Here the mean nearest-neighbour distance of Si7Ge8Sn (Cm) should come out at 2.4693 Å, within 0.0006 Å. The unknown is the biaxial strain in the (100) plane. We search for it with GFN1-xTB runs in tblite. We can only run the calculations at -2.4, -1.2, 0, +1.2 and +2.4 %.

We start at 0 %. The result is 2.4632 Å. So far the value is too low. Since stretching a crystal usually moves its atoms apart, the search moves to +2.4 %. The result is 2.4707 Å. Somewhere between 0 % and +2.4 % the target is reached. The next run, at +1.2 %, gives 2.4693 Å. That is close enough to 2.4693 Å. The search stops after three runs.